The question was which of 13 crystals of four elements has an effective hole mass of 0.61 mₑ, within 0.07 mₑ. The effective hole mass had to be calculated with RPBE in GPAW for one candidate at a time. Before these calculations, the structures were relaxed with PBE.

The following table gives the band gap of the candidates, taken from earlier calculations.

```
candidate,structure,band gap (eV)
Mg2SiGeO6,R3,4.53
Ga3In4BN8,Pm,0.36
CsGaTeSe,Fmmm,1.38
GaCuPCl,R3m,1.47
Na3BiSbCl9,P3m1,2.58
Li2TaNbO6,P4/m,2.07
LuSc2AlO6,R3,4.50
K3BiSbCl9,P3m1,2.70
Ga2In4AsP5,Pm,0.46
ScAl2BiO6,R3,3.03
Si5GeSnC5,R3,1.63
Al2In4AsP5,Pm,0.91
Mg2TiSiO6,R3,3.45
```

Earlier results for crystals of four elements show that those with a larger band gap mostly have a larger effective hole mass. I used this to guide the choice of candidates.

The first calculation, for GaCuPCl, gave 0.39 mₑ. As the value was too low, I moved to Li2TaNbO6, whose band gap of 2.07 eV is larger. It gave 1.81 mₑ. From a linear estimate through the last two results, a band gap of about 1.56 eV would be needed. The nearest candidate left was Si5GeSnC5, at 1.63 eV, giving 0.58 mₑ. This is the crystal sought. The search took three runs in total.